## Volume per atom of SnF2 (P4_12_12) as a function of share of Sn replaced by Ge

This search uses PBE in the unnamed plane-wave code to find out at which share of Sn replaced by Ge the volume per atom of SnF2 (P4_12_12) comes to 19.498 Å³, within 0.070 Å³. Runs can be done only at 0, 25, 50, 75 and 100 %, and at no other settings.

The search opens with a run at 0 %. The result is 19.994 Å³. Run one used an extreme setting, and its value was too high. That leaves settings on one side only, and 50 % comes next, giving 19.292 Å³.

The last two runs, joined by a straight line, suggest about 35 %. At 25 %, the nearest setting on offer, the result is 19.662 Å³. Between 25 % and 50 %, two adjacent settings, the result passes 19.498 Å³, yet neither one lands within tolerance. The nearest is 25 %, giving 19.662 Å³. A linear estimate places the crossing near 36 %.